Finding a crystal with a given electron affinity among films that contain selenium

This study searches among 10 films that contain selenium for one with an electron affinity of 3.54 eV, to within 0.03 eV, calculating candidates one by one with HSE06 in the unnamed plane-wave code.

Earlier calculations provide the band gap for every candidate. These values are collected in the following table.

```
candidate,crystal structure,film,band gap (eV)
CdSn4Se5(100),I4/m,9.3 Å,1.017
Mg2ZnSe2S(100),Cmc2_1,12.3 Å,3.629
Bi2SeO6(110),Ccce,8.0 Å,4.027
Cd4HgTe4Se(100),Imm2,4.5 Å,2.548
Zn4CdTeSe4(100),Imm2,8.2 Å,2.429
ZnSe(11-20),R3m,4.0 Å,3.569
Ag2SiSe3(010),Cmc2_1,10.8 Å,2.081
MgSn2Pb2Se5(010),Imm2,12.0 Å,1.144
La2SeNF(110),C2/m,11.4 Å,2.956
CuBSe2(110),I-42d,7.4 Å,2.226
```

The search is guided by a trend seen in earlier results for films that contain selenium, where a larger band gap mostly comes with a smaller electron affinity. The first calculation, for Bi2SeO6(110), yields an electron affinity of 3.47 eV. The value is below the target. The next candidate therefore has a smaller band gap: Mg2ZnSe2S(100), at 3.629 eV, gives 3.09 eV. The result for Mg2ZnSe2S(100) moved away from the target, contrary to the rule of thumb, so the band gap is evidently not all that counts. The search continues. As the result falls short of the target, we turn to a crystal with a smaller band gap, namely Cd4HgTe4Se(100) (2.548 eV), which yields 3.32 eV. Since the last result is too low, Ag2SiSe3(010) is chosen next for its smaller band gap of 2.081 eV. The calculation gives 3.88 eV. A straight line through the last two results puts the target at a band gap of about 2.365 eV. Of the crystals left, Zn4CdTeSe4(100) comes nearest (2.429 eV), and it gives 3.55 eV. This crystal meets the requirement, and the search is complete after five runs.